The minimum optical phonon frequency of GaBSbP (P3m1) was calculated with VASP at the LDA level for several values of the biaxial strain in the (10-10) plane, until a value of 70 cm⁻¹ was reached within 1 cm⁻¹. Runs can be performed only at the settings -1.6, -0.8, 0, +0.8 and +1.6 %, and no intermediate values are accessible.

A value of 73 cm⁻¹ resulted from the initial run at −0.8 %.

As the result exceeded the target and one run does not indicate the direction, a second calculation was performed at +0.8 %, yielding 77 cm⁻¹.

A linear estimate from the previous two runs suggests −2.00 %. Accordingly, −1.6 % was chosen as the nearest available setting, yielding 69 cm⁻¹.

This result agrees with the target within the tolerance, so that no further runs were required.